Which of 13 crystals that contain titanium has a density of states near the Fermi level of 0.61 states/eV per atom, within 0.04 states/eV per atom? To answer this, the density of states near the Fermi level of one candidate after another is calculated with PBEsol in SIESTA. Previous calculations supply the volume per atom of all candidates, as shown in the table below.

```json
[
  {"candidate": "Ti3Ag (P6_3/mmc)", "volume per atom (Å³)": 16.60},
  {"candidate": "Ti2VC3 (I4/mmm)", "volume per atom (Å³)": 9.54},
  {"candidate": "TiB2 (P6/mmm)", "volume per atom (Å³)": 8.43},
  {"candidate": "Ti3AlC (Pm-3m)", "volume per atom (Å³)": 14.29},
  {"candidate": "TiVCN (R3m)", "volume per atom (Å³)": 9.15},
  {"candidate": "TiNbC2 (P4/mmm)", "volume per atom (Å³)": 10.57},
  {"candidate": "TiAl (WC type)", "volume per atom (Å³)": 16.34},
  {"candidate": "Ti2NClF2 (Pmmm)", "volume per atom (Å³)": 13.30},
  {"candidate": "TiAlBi2O6 (P4/mmm)", "volume per atom (Å³)": 11.50},
  {"candidate": "TiVSi2 (Pmmm)", "volume per atom (Å³)": 13.44},
  {"candidate": "TiGa3 (I4/mmm)", "volume per atom (Å³)": 15.39},
  {"candidate": "TiAlAg2 (P4/mmm)", "volume per atom (Å³)": 16.31},
  {"candidate": "LaTiCoAu (Amm2)", "volume per atom (Å³)": 19.04}
]
```

Earlier results for crystals that contain titanium show that those with a larger volume per atom mostly have a higher density of states near the Fermi level. This trend guides the choice of the next candidate.

Starting with TiAl, we obtain 1.25 states/eV per atom. As the result exceeds the target, we turn to a crystal with a smaller volume per atom, namely TiAlBi2O6 (11.50 Å³), which yields 0.28 states/eV per atom. A straight line through the last two results puts the target at a volume per atom of about 13.15 Å³. Of the candidates left, Ti2NClF2 (13.30 Å³) comes nearest, and it gave 0.42 states/eV per atom. Joining the last two results with a straight line points to a volume per atom of about 15.74 Å³. Among those still untried, TiGa3 (15.39 Å³) is nearest, and its result is 0.36 states/eV per atom. Against the rule of thumb, TiGa3 gave a value further from the target. The volume per atom alone does not decide the outcome, and the search goes on. To raise the value toward the target, we move to a larger volume per atom with TiAlAg2, whose volume per atom is 16.31 Å³. Its result is 0.61 states/eV per atom. This crystal meets the requirement, and the search is complete after five runs.